Among 10 copper-doped crystals, a crystal with a substitution energy of 0.872 eV, within 0.090 eV, is sought. Candidates are calculated one after the other with MACE-MPA-0 in MACE.

Values of distance to the site's neighbours from earlier calculations are given below for each candidate.

| candidate | crystal structure | defect | mean distance to neighbours (Å) |
|---|---|---|---|
| AuPd | R-3m | Cu-doped, cell of 32 atoms | 2.8397 |
| PdSe2 | Pa-3 | Cu-doped, cell of 24 atoms | 2.6212 |
| Zn2CdO3 | Imm2 | Cu-doped, cell of 30 atoms | 2.0105 |
| Li2CoCl4 | Cmmm | Cu-doped, cell of 28 atoms | 2.4878 |
| MnFeNi5Pt | Immm | Cu-doped, cell of 32 atoms | 2.5285 |
| FeNiB2 | Amm2 | Cu-doped, cell of 24 atoms | 2.1852 |
| ZrHfO4 | Pc | Cu-doped, cell of 24 atoms | 2.1780 |
| Mg3ZnO4 | C2/m | Cu-doped, cell of 32 atoms | 2.1627 |
| La2AgAuSb4 | P-4m2 | Cu-doped, cell of 32 atoms | 3.1629 |
| ZrNi2Si2 | I4/mmm | Cu-doped, cell of 25 atoms | 2.3200 |

Among copper-doped crystals, a larger distance to the site's neighbours has mostly been found together with a lower substitution energy in earlier results. The choice of the next candidate is guided by this.

A first calculation was made for Cu-doped PdSe2, giving 0.470 eV.

The value is too low. The search moves to a smaller distance to the site's neighbours. For Cu-doped MnFeNi5Pt, with 2.5285 Å, the result is 0.691 eV.

According to a straight line through the last two results, a distance to the site's neighbours of about 2.4526 Å is needed. The nearest remaining candidate, Cu-doped Li2CoCl4 (2.4878 Å), gave 0.213 eV.

With Cu-doped Li2CoCl4, the result moved in the wrong direction, contrary to the rule of thumb. The distance to the site's neighbours alone is evidently not decisive, and the search was carried on. To bring the result up, a candidate with a smaller distance to the site's neighbours is needed. The next calculation is for Cu-doped ZrNi2Si2, with a distance to the site's neighbours of 2.3200 Å, and gives 0.815 eV.

Since this crystal meets the target, it is taken as the result of the search, which required four runs.